Screening crystals of four elements by volume per atom

The goal here is to find, among 9 crystals of four elements, a crystal with a volume per atom of 32.5 Å³, within 0.4 Å³. Each candidate is calculated separately with Stillinger-Weber in LAMMPS 22 Jul 2025. Here are the candidates with their mean atomic mass, which is known in advance.

```
candidate           mean atomic mass (u)
Zn2Hg4Te3S3 (P3m1)                117.67
Zn5HgTe3S3 (P3m1)                  83.87
Cd3HgTe3S (P3m1)                  119.08
ZnCd2HgTe4 (Pm)                   125.15
ZnHg4Se3S2 (Imm2)                 116.88
ZnCdHg2Te4 (I-42m)                136.17
Zn5Cd2SeS6 (R3m)                   58.79
Zn5Te2Se2S (R3m)                   77.21
Zn3CdSe2S2 (Pm)                    66.33
```

Earlier results for crystals of four elements show that those with a higher mean atomic mass mostly have a larger volume per atom. We use this to guide the choice of the next candidate.

The search starts with Zn2Hg4Te3S3, which gives 26.7 Å³.

The value falls short of the target, so we go to a higher mean atomic mass. For ZnCdHg2Te4 (mean atomic mass 136.17 u), the result is 32.4 Å³.

The search ends here, as this crystal matches what we were looking for.